### Adjustment of the volume per atom of CaIn2Si2 (P4mm) by biaxial strain in the (001) plane

This entry records the search for the biaxial strain in the (001) plane at which the volume per atom of CaIn2Si2 (P4mm) reaches 28.0 Å³, within 0.1 Å³. Each run is an AM05 calculation performed in Quantum ESPRESSO 7.5. Calculations are available only at the following settings: -1, 0, +1 and +2 %.

Starting at 0 %, the value obtained is 27.3 Å³. So far the result is too low. It is known that stretching a crystal usually gives it more volume. The search therefore moves to +2 %, which yields 28.0 Å³. The deviation from the target is within the tolerance, and the search stops here.